This search asks which of 11 crystals that contain tin has an elastic constant C11 of 112 GPa to within 6 GPa. Candidates are calculated one by one with PBE, using CP2K 2026.2. Earlier calculations give the volume per atom for every candidate, as listed here.

| candidate | volume per atom (Å³) |
|---|---|
| MnRh2Sn (Heusler) | 15.96 |
| AgAuPd6Sn4 (P-3m1) | 18.22 |
| Hf2SiSnO8 (I-4m2) | 12.05 |
| Cs4SnS4 (P-43m) | 41.26 |
| Si2Ge3Sn (P3m1) | 24.71 |
| PtSn2 (fluorite) | 23.85 |
| GeSnO4 (I-4m2) | 12.85 |
| ZrTiPd2Sn2 (P-4m2) | 21.22 |
| WSnTe8 (P422) | 36.26 |
| CdSnTeS (R3m) | 27.58 |
| SiSn (R-3m) | 28.08 |

For crystals that contain tin, earlier results suggest that as the volume per atom rises, the elastic constant C11 tends to fall. That helps in choosing which candidate to try. First we calculate Cs4SnS4 and obtain 19 GPa. We need a higher value, so we choose SiSn with its smaller volume per atom of 28.08 Å³. It gives 110 GPa. This crystal is the one we were looking for.